# Searching carbon-doped crystals for a target gap between filled and empty levels

PBE calculations in VASP are run on 12 carbon-doped crystals, one at a time, until one shows a gap between filled and empty levels of 0.658 eV within 0.040 eV. The distance to the site's neighbours of every candidate is known from earlier calculations and listed below.

| candidate | crystal structure | defect | mean distance to neighbours (Å) |
|---|---|---|---|
| Mg2SiGeN4 | Pc | C-doped, cell of 32 atoms | 2.02 |
| YScAl4N6 | Cm | C-doped, cell of 36 atoms | 2.04 |
| Li4Zn4AsP3 | P-43m | C-doped, cell of 48 atoms | 2.25 |
| Al5InN6 | Cm | C-doped, cell of 36 atoms | 2.02 |
| Si2N2O | Cmc2_1 | C-doped, cell of 30 atoms | 1.82 |
| Ca3PCl3 | Pm-3m | C-doped, cell of 28 atoms | 2.69 |
| BN | – | C-doped, sheet, cell of 32 atoms | 1.51 |
| Ga5InN6 | Cm | C-doped, cell of 36 atoms | 2.06 |
| Si3N4 | P6_3/m | C-doped, cell of 42 atoms | 1.82 |
| Y3Sc2Al2N7 | R3m | C-doped, cell of 42 atoms | 2.26 |
| Al4PN3 | Pm | C-doped, +1.5% biaxial strain in the (001) plane, cell of 32 atoms | 1.97 |
| GaAlP2 | P-4m2 | C-doped, cell of 32 atoms | 2.02 |

In earlier results on carbon-doped crystals, the gap between filled and empty levels was mostly smaller for those with a larger distance to the site's neighbours. This trend guides the choice.

For C-doped Al5InN6, the first candidate, the calculated gap between filled and empty levels is 0.070 eV.

The last result is below the target, so C-doped BN follows, whose distance to the site's neighbours of 1.51 Å is smaller. It yields 0.666 eV.

This crystal is the one that was looked for, so the search ends after two runs.